On the volume per atom of crystals of three elements and the search for a target value

To identify which of 11 crystals of three elements has a volume per atom of 14.8 Å³ within 0.7 Å³, we compute the volume per atom of individual candidates sequentially with PBEsol+U in the unnamed code.

The mean atomic mass of each candidate, already known, is listed below.

| candidate | mean atomic mass (u) |
|---|---|
| CaWO4 (I4_1/amd) | 48 |
| GaCuTe2 (I-42d) | 97 |
| SnSiO4 (Cmmm) | 35 |
| MgZnSe2 (P3m1) | 62 |
| SrCeO3 (P3m1) | 55 |
| CuScO2 (P6_3/mmc) | 35 |
| HfTiO4 (P4/mmm) | 48 |
| MgCuO2 (P-6m2) | 30 |
| Na3CuI4 (R-3m) | 80 |
| HfTiO4 (P-4m2) | 48 |
| HfTiO4 (P2_1/c) | 48 |

Within crystals of three elements, a higher mean atomic mass has mostly been found together with a larger volume per atom in previous results, and this observation informs which candidate is examined next.

The initial candidate, HfTiO4 (P4/mmm), returns a volume per atom of 10.0 Å³.

The value lies below the target. The next candidate, MgZnSe2, has a higher mean atomic mass of 62 u and gives 24.3 Å³.

A linear estimate places the target at a mean atomic mass of about 53 u. Among the candidates still available, SrCeO3 (55 u) lies nearest and returns 15.1 Å³.

Accordingly, this is the crystal in question, and the search ends here.